## Finding the pressure for a set lattice parameter c in Y2ScAlO6 (P-6m2)

Here, PBE calculations in CP2K locate the pressure that gives Y2ScAlO6 (P-6m2) a lattice parameter c of 11.799 Å to within 0.007 Å. Only the settings 0, 1.5, 3 and 6 GPa are available for this search.

The initial setting is 0 GPa, and the result is 11.838 Å. So far the result is too high, and pressure usually shortens the lattice parameters. The next run therefore uses 3 GPa and yields 11.764 Å. By a linear estimate from the last two runs, the target lies at about 1.6 GPa. At the nearest setting, 1.5 GPa, the result is 11.800 Å. The value falls within the tolerance of the target, which ends the search.

The runs above are summarized in the next table, in the order in which they took place.

| pressure (GPa) | c (Å) |
|---|---|
| 0 | 11.838 |
| 3 | 11.764 |
| 1.5 | 11.800 |